# Target density for GeS2 (2H-MoS2 type): search over pressure

This search targets a density of 4.05 g/cm³, within 0.03 g/cm³, for GeS2 (2H-MoS2 type), varying the pressure. All runs use PBE+D3(BJ) in the unnamed code. Calculations are available only at the following settings: -2, -1, 0, 3, 7, 15, 30, 50, 75 and 100 GPa.

A first calculation at 0 GPa gives 4.20 g/cm³. It is known that pressure raises the density. As the value was too high, the search moved to −2 GPa, and the result was 4.07 g/cm³. This meets the target within the tolerance. In total, two runs were needed.